# Biaxial strain in the (001) plane as a control on the volume per atom of Cu3Ag (C2/m)

The study seeks the biaxial strain in the (001) plane at which Cu3Ag (C2/m) has a volume per atom of 12.94 Å³, within 0.01 Å³. We run r2SCAN in VASP to find it. Runs are available at -1.2, 0, +1.2 and +2.4 % and at no other setting.

Our first run uses 0 % and returns 13.02 Å³. With the value too high, the study turns to the side that the physics favours, because stretching a crystal usually gives it more volume. It runs -1.2 % and obtains 12.94 Å³. With this the search reaches 12.94 Å³ within the tolerance and stops.